**Finding the biaxial strain in the (111) plane that gives Rb2AgSbCl6 (Fm-3m) the density we want**

The question was at which biaxial strain in the (111) plane the density of Rb2AgSbCl6 (Fm-3m) reaches 3.576 g/cm³, within 0.006 g/cm³. I answered it with PBEsol calculations in GPAW. Runs are possible at -2.4, -1.2, 0, +1.2 and +2.4 % and at no setting in between.

At 0 %, the first result was 3.519 g/cm³. With the current value too low, and given that stretching a crystal usually lowers its density, the sensible next step was -1.2 %. It produced 3.548 g/cm³. The last two runs, joined by a straight line, point to roughly -2.4 %. I used -2.4 %, the closest available, and it gave 3.578 g/cm³. That was close enough, so the search ended after three runs.